For Ga2SeS (P-6m2), the pressure was varied to bring the density to 4.987 g/cm³, within 0.020 g/cm³. Each run was an LDA calculation in SIESTA. Calculations could be done only for the settings 0, 1, 2 and 3 GPa, and no values between or beyond these were available.

A first run was made at 0 GPa. It gave 4.662 g/cm³. At this point the value was too low. From physics, pressure raises the density. Following this, 1 GPa was run next and gave 4.783 g/cm³.

A linear estimate based on the last two runs gave about 2.7 GPa. The run at the nearest available setting, 3 GPa, gave 4.974 g/cm³. This met the target of 4.987 g/cm³ within the tolerance, so the search was complete.